Search for the pressure that brings the band gap of Na2Te (antifluorite) to 3.194 eV, within 0.030 eV. The values are calculated with HSE06@PBE in GPAW. Structures: relaxed first with PBEsol, a separate method. The calculations can be done at 0, 1.5, 3, 4.5 and 6 GPa and at no other setting.

Start at 0 GPa. Result: 2.844 eV. The first run used a setting at one end of the range. Its result was too low. Only settings on one side remain. The next run uses 1.5 GPa and gives 3.044 eV. Draw a straight line through the last two results. It meets the target at roughly 2.6 GPa. Next run: 3 GPa, giving 3.213 eV. That meets the tolerance, and the search stops after three runs.